Target: a maximum zone-centre phonon frequency without LO shift of 350 cm⁻¹, within 20 cm⁻¹, among 10 crystals of two elements. Candidates are calculated sequentially with r2SCAN in the unnamed code. Earlier calculations give the following values of volume per atom for the candidates.

\begin{tabular}{lrr}
\hline
candidate & structure & volume per atom (Å³) \\
\hline
TaSi2 & I4/mmm & 14.505 \\
Rh3Si2 & P-3m1 & 13.783 \\
GeN2 & Pa-3 & 8.532 \\
Mn2B & I4/mcm & 8.552 \\
HgTe & zinc blende & 35.508 \\
VGa & Cmcm & 13.915 \\
InSb & CsCl type & 26.949 \\
CuPt2 & I4/mmm & 14.066 \\
LaSn3 & Cu3Au type & 27.623 \\
SrGe4 & I4/mmm & 22.628 \\
\hline
\end{tabular}

Among crystals of two elements, a larger volume per atom has mostly gone with a lower maximum zone-centre phonon frequency without LO shift in earlier results. The search uses this to decide which candidate to try.

The calculation for SrGe4, the first candidate, yields a maximum zone-centre phonon frequency without LO shift of 193 cm⁻¹. Too low. The next choice is TaSi2, whose volume per atom of 14.505 Å³ is smaller, and it yields 349 cm⁻¹. The value is close enough to 350 cm⁻¹, so this is the crystal required.